MnFe3Pd2Pt2 (Pmmm): finding the strain along [100] under uniaxial stress for a given density of states near the Fermi level

Find the strain along [100] under uniaxial stress that brings the density of states near the Fermi level of MnFe3Pd2Pt2 (Pmmm) to 1.176 states/eV per atom within 0.006 states/eV per atom. Calculations use PBEsol in the unnamed plane-wave code. The runs are restricted to -2.4, -1.2, 0 and +2.4 %, and no other settings are available.

A first calculation at 0 % yields 1.130 states/eV per atom. Too low, but the direction cannot be judged from one point. A second run at -1.2 % gives 1.101 states/eV per atom.

Linearly, the target would lie at about +1.9 %. The closest setting available is +2.4 %. It gives 1.180 states/eV per atom. That lies within the tolerance, and the search is complete after three runs.